Among 14 crystals of space group Cm that contain oxygen, we look for one with a band gap within 0.20 eV of 3.89 eV. Calculations with PBEsol in Quantum ESPRESSO are run for one candidate at a time. From earlier calculations we know the formation energy of each candidate. These values are collected below.

```
candidate   formation energy (eV/atom)
Na4SiGeO6                      -2.1136
ZrTi3O8                        -3.2187
Tl3Cu5O4                       -0.4088
Ba3TiAl2O8                     -2.8776
BaMoAsPO8                      -2.0807
YSc2InO6                       -3.0375
La2ScAlO6                      -3.3640
ZrHfO4                         -3.5140
Sc2SiSnO7                      -2.8487
Zr2SnPb3O9                     -2.2043
Rb2BrClO6                      -0.7801
InBiO3                         -1.3520
In3Cu5O4                       -0.4448
Zn3SnO4                        -1.2844
```

For crystals of space group Cm that contain oxygen, earlier results show that formation energy and band gap mostly move in opposite directions: a higher formation energy usually means a smaller band gap. The choice follows from this.

For the first candidate, Zr2SnPb3O9, the calculation gives 2.98 eV. The result is below the target. We therefore turn to a crystal with a lower formation energy, namely Sc2SiSnO7 (-2.8487 eV/atom), and obtain 3.96 eV. This is the crystal we were looking for, so the search ends here.